For PtSi5SnC5 (P3m1), I'm looking for the strain along [1-100] under uniaxial stress that gives a density of 5.56 g/cm³ ± 0.01 g/cm³, using PET-OMat-S in UPET 0.3.1. Calculations were possible at 0, +0.8, +1.6 and +2.4 %, and at no other settings.

The first calculation, at +1.6 %, gives 5.59 g/cm³. The value so far is too high. Since stretching a crystal usually lowers its density, the next run goes to +2.4 %, which gives 5.56 g/cm³. This one is inside the tolerance, and the search ends with two runs.